The strain normal to the plane of MgZnO2 (P-4m2) depends on the biaxial strain in the (100) plane. We look for the biaxial strain in the (100) plane that gives -0.6 %, within 0.1 %. For this we run PW91 calculations in SIESTA 5.4.2. The calculations can be done only at -1.6, -0.8, +0.8 and +1.6 %.

At +1.6 %, the first run gives -1.2 %.

Our value is too low. It is known that a crystal that is stretched in a plane usually gets thinner across it. This points to +0.8 % as the next setting. With +0.8 %, the value is -0.7 %.

This value is close enough to the target. No further runs are needed.